# Finding a target effective hole mass among crystals that contain selenium

Which of these 15 crystals that contain selenium has an effective hole mass of 0.20 mₑ, to within 0.05 mₑ? We find out by calculating candidates one after another with HSE06 in the unnamed plane-wave code. The band gap for each candidate is already known from earlier calculations:

| candidate | band gap (eV) |
|---|---|
| Ca5SeS4 (C2/m) | 3.2 |
| Ga3CuAs2Se2 (P-4m2) | 0.9 |
| ScAgSe2 (I-42d) | 2.6 |
| TiZnCu2Se2S2 (Fmm2) | 1.3 |
| LiInSeS (I2_12_12_1) | 2.9 |
| ZnCd2HgSe4 (Cm) | 1.1 |
| ScAlCu2SeS3 (P1) | 2.7 |
| Cu2HgSiSe2S2 (Fmm2) | 1.4 |
| ZnSe (zinc blende) | 2.3 |
| Cu2HgSiSe3S (Cm) | 1.1 |
| Y4Cu4SeS3O4 (I4mm) | 2.6 |
| Ca2GaAgSe4 (I-42m) | 2.3 |
| CdCu2SnSeS3 (Cm) | 1.1 |
| ScCuSe2 (I-42d) | 2.2 |
| Zn5Te2Se3 (R3m) | 1.5 |

Within crystals that contain selenium, the effective hole mass is mostly larger when the band gap is larger, based on earlier results. We lean on that here.

We start with Ca2GaAgSe4. Its effective hole mass is 2.10 mₑ. Too high. Next is Ga3CuAs2Se2, whose band gap is smaller at 0.9 eV, and it gives 0.20 mₑ. That matches the target of 0.20 mₑ, and the search ends with this crystal.